## Finding the biaxial strain in the (001) plane that gives Sc2AlInN4 (Pmmm) a wanted mean nearest-neighbour distance

For Sc2AlInN4 (Pmmm), we look for the biaxial strain in the (001) plane that brings the mean nearest-neighbour distance to 2.151 Å, within 0.002 Å. Each setting is calculated with PET-OMat-S, using UPET. The available settings are -1.5, -0.75, 0, +0.75 and +1.5 %. Runs at other values are not possible.

The first run, at −0.75 %, gives 2.161 Å. Current value: too high. Because stretching a crystal usually moves its atoms apart, the search moves toward −1.5 %. Result: 2.152 Å. Since this lies within the tolerance, the setting is accepted and the search ends.